Which of the crystals that contain tin has the wanted density?

I searched 12 crystals that contain tin for one with a density of 9.6 g/cm³, allowing 0.2 g/cm³ either way. The density of each candidate came from a separate PBE calculation in SIESTA.

The table below gives the mean atomic mass of each candidate, which was known in advance.

<table>
<tr><th>candidate</th><th>structure</th><th>mean atomic mass (u)</th></tr>
<tr><td>Si5Sn7</td><td>P3m1</td><td>81</td></tr>
<tr><td>Li2Au3Sn</td><td>C2/m</td><td>121</td></tr>
<tr><td>Si2Sn</td><td>C2/m</td><td>58</td></tr>
<tr><td>Si2Sn</td><td>P3m1</td><td>58</td></tr>
<tr><td>BaSr2Sn3O9</td><td>Cmmm</td><td>54</td></tr>
<tr><td>Cd2SnO4</td><td>spinel</td><td>58</td></tr>
<tr><td>SnSiO4</td><td>F-43m</td><td>35</td></tr>
<tr><td>AlSnAsSe</td><td>P4/mmm</td><td>75</td></tr>
<tr><td>NiAg2Sn</td><td>Pmmn</td><td>98</td></tr>
<tr><td>MnCoNiSn</td><td>F-43m</td><td>73</td></tr>
<tr><td>ZnInNiSn</td><td>P3m1</td><td>89</td></tr>
<tr><td>Ru4Si3Sn</td><td>R3</td><td>76</td></tr>
</table>

For crystals that contain tin, earlier results suggest a trend: the mean atomic mass and the density tend to rise together, so those with a higher mean atomic mass mostly have a higher density. This guides which one to pick. The search begins with Si2Sn (P3m1). Its density is 3.8 g/cm³. The result is below the target. I therefore moved to a crystal with a higher mean atomic mass, namely NiAg2Sn (98 u), which gives 9.5 g/cm³. NiAg2Sn meets the target with 9.5 g/cm³, after two runs.